**Locating the biaxial strain in the (001) plane at which Co2CuS4 (spinel) reached the desired density**

We sought the biaxial strain in the (001) plane at which Co2CuS4 (spinel) had a density of 4.770 g/cm³, within 0.005 g/cm³, and answered the question with PET-OMat-S in UPET. Calculations could be performed at -0.8, 0, +0.8 and +1.6 %, and at these settings alone.

A first run was made at 0 %. It gave 4.845 g/cm³. So far the result had been too high. It is known that stretching a crystal usually lowers its density. The search therefore moved to +0.8 %, and this gave 4.810 g/cm³. A straight line through the two most recent runs met the target at roughly +1.71 %. Since +1.6 % was the nearest available setting, it was taken next. It gave 4.771 g/cm³. With this value inside the tolerance, the search was complete after three runs.